Crystals of space group P1 that contain phosphorus with a given density

Which of 9 crystals of space group P1 that contain phosphorus has a density of 6.7 g/cm³, within 0.1 g/cm³? The density is calculated for one candidate at a time with r2SCAN in VASP. Each candidate's mean atomic mass, known in advance, is given below.

```
candidate     mean atomic mass (u)
Be2SiGeAs3P                     47
Zn2Sn2SbAsP2                    78
AlInPO5                         32
Al7GaP4N4                       27
Zn4AsPH2O10                     29
PtSn3P2                        102
Hg2GeSnBi3P                    156
ZnCdSn2As2P2                    78
Hg2GeSnAsP3                     95
```

Candidates are selected according to a trend among crystals of space group P1 that contain phosphorus: earlier results show that a higher mean atomic mass mostly goes with a higher density.

1. The first candidate, Be2SiGeAs3P, gives a density of 4.1 g/cm³.
2. To raise the result, Hg2GeSnAsP3, with a higher mean atomic mass of 95 u, is calculated next: 6.4 g/cm³.
3. A straight line through the last two results puts the target at a mean atomic mass of about 101 u. Of those left, PtSn3P2 comes nearest (102 u) and gives 7.4 g/cm³.

No untried candidate has a mean atomic mass between 95 u and 102 u, the interval in which the sought crystal is expected to lie according to the results so far and the rule guiding the search. The search therefore closed with Hg2GeSnAsP3 as the closest case, at 6.4 g/cm³.